**Target volume per atom of CdSe (wurtzite): scan over biaxial strain in the (11-20) plane**

The task was to find the biaxial strain in the (11-20) plane at which the volume per atom of CdSe (wurtzite) reached 27.963 Å³, within 0.040 Å³. This was answered with calculations using PET-OMAD-S in UPET. Runs could be carried out only at -1.6, -0.8, 0, +0.8 and +1.6 %.

The search began with a run at 0 % and a result of 28.157 Å³. Because stretching a crystal usually gives it more volume, a value that was too high pointed towards −0.8 %. The run at −0.8 % gave 27.965 Å³. This was within the tolerance, and the search ended there.